# Finding the biaxial strain in the (0001) plane that sets the density of GaSe (P6_3mc)

Target: a density of 4.823 g/cm³ for GaSe (P6_3mc), within 0.020 g/cm³. Setting: biaxial strain in the (0001) plane. Method: r2SCAN+D3(BJ)-ATM in the unnamed code. Calculations are available only at -2.4, -1.2, 0, +1.2 and +2.4 %.

We start at 0 %. This gives 4.987 g/cm³. So far the value is too high. The next setting is +1.2 %, chosen because stretching a crystal usually lowers its density. It gives 4.904 g/cm³.

A straight line through the last two runs reaches the target at about +2.4 %. The nearest available setting is +2.4 %. It gives 4.825 g/cm³. The target is reached within the tolerance. In total, three runs were made.